**Mean nearest-neighbour distance of B2AsN (P-4m2) as a function of strain along [001] under uniaxial stress**

At which strain along [001] under uniaxial stress does the mean nearest-neighbour distance of B2AsN (P-4m2) equal 1.8004 Å, within 0.0005 Å? optPBE-vdW calculations in VASP 6.6.1 are used to answer this. Runs are available at -1.6, -0.8, 0, +0.8 and +1.6 % and at no intermediate or further settings.

Starting at −0.8 %, the calculated value is 1.7955 Å. It is known that stretching a crystal usually moves its atoms apart. With the current value too low, this points to +0.8 % as the next setting. The run gave 1.8001 Å. This is sufficiently close to the target of 1.8004 Å, so the search ends after two runs.